The band gap we want: a search through crystals of space group I-42m

You want to know which of 9 crystals of space group I-42m comes to a band gap of 4.305 eV, give or take 0.200 eV. I work through them one at a time with PBEsol in VASP.

The table below lists the mean nearest-neighbour distance of each candidate from earlier calculations.

```
candidate	mean nearest-neighbour distance (Å)
CoCu2SnS4	2.25
Zr2HfGeO8	1.94
Ga4AsP3	2.36
MnTl2GeTe4	2.83
ZnBe3O4	1.70
HfMnCu2S4	2.30
KZr2BiO6	2.19
HfSn3S8	2.48
ZnIn2SnP4	2.44
```

I let earlier results for crystals of space group I-42m guide the choice. In those, the band gap is mostly smaller where the mean nearest-neighbour distance is larger.

First comes ZnIn2SnP4. Its band gap is 0.635 eV.

The value is too low. Next is ZnBe3O4, with a smaller mean nearest-neighbour distance of 1.70 Å, and it gives 4.349 eV.

That is within the tolerance, so this is the crystal the search was for.